We search for the biaxial strain in the (0001) plane that brings the density of AlInAs2 (R3m) to 4.824 g/cm³ within 0.020 g/cm³, using PET-OMAD-S in UPET. The available runs cover -2.4, -1.2, 0, +1.2 and +2.4 % and no settings in between.

We start at 0 % and obtain 4.752 g/cm³.

The current result is too low, and stretching a crystal usually lowers its density. The search therefore tries -1.2 % next and obtains 4.835 g/cm³. That meets the target of 4.824 g/cm³ within the tolerance, and the search stops.